### Finding the pressure at which TaNbSe5 (Cmcm) reached a chosen density

The task was to find the pressure that brought the density of TaNbSe5 (Cmcm) to 4.27 g/cm³, within 0.02 g/cm³. Each run was a PBE calculation done in VASP 6.6.1. We restricted ourselves to 0, 1, 2 and 3 GPa, because no calculations could be carried out at any other setting.

As a starting point we chose 0 GPa. The result was 3.96 g/cm³. We were too low at this stage. Since pressure raises the density, we moved to 2 GPa, on the side that should correct this. That run gave 4.15 g/cm³. From the last two points, a straight line gave about 3.3 GPa for the target. The nearest available setting was 3 GPa. It gave 4.27 g/cm³. That was close enough, and the search ended here.

The table below lists all the runs described above, in the order in which they were made.

| pressure (GPa) | density (g/cm³) |
|---|---|
| 0 | 3.96 |
| 2 | 4.15 |
| 3 | 4.27 |